Here we search 11 crystals that contain scandium for one with a band gap of 1.138 eV, with a tolerance of 0.100 eV. Each step is an r2SCAN calculation in VASP for a single candidate. The geometry of each crystal comes from an earlier relaxation with PBEsol, a separate method.

For every candidate, the mean atomic mass is already known. The table lists it.

| candidate | mean atomic mass (u) |
|---|---|
| CaSc2Ge2 (P4mm) | 55.0 |
| Sc2GaN3 (Pm) | 33.6 |
| Y4Sc3GaN8 (P2/m) | 42.0 |
| La2ScIn9 (P-3m1) | 113.0 |
| Sc3NO3 (R-3m) | 28.1 |
| Sc2SiGeO7 (Cm) | 27.5 |
| Sc2ZnSnO6 (P-6m2) | 37.0 |
| Sc2AlGaN4 (I4/mmm) | 30.3 |
| ScIn3 (Cu3Au type) | 97.4 |
| YSc4InN6 (C2/m) | 39.0 |
| ScCuW2O8 (P2) | 50.3 |

Earlier results for crystals that contain scandium show that those with a higher mean atomic mass mostly have a smaller band gap. We can use this to guide our choice.

1. First up is Sc3NO3, for which we obtain 2.320 eV.
2. The result is above the target. Following the rule of thumb, we move to a higher mean atomic mass and choose ScCuW2O8 (50.3 u), which gives 0.949 eV.
3. From a linear estimate through the last two points, the target lay near a mean atomic mass of 47.2 u. The nearest candidate left was Y4Sc3GaN8, with 42.0 u. Its result was 0.647 eV.
4. The result for Y4Sc3GaN8 moved away from the target, against the rule of thumb. So the mean atomic mass is not all that counts, and we go on with the search. We are below the target, so we go to Sc2GaN3, whose mean atomic mass of 33.6 u is lower. This gives 2.908 eV.
5. If the mean atomic mass and the result were linked by a straight line, the target would sit at about 40.2 u. We choose YSc4InN6, whose mean atomic mass of 39.0 u is closest, and get 1.197 eV.

This lies within the tolerance, so the search ends with this crystal.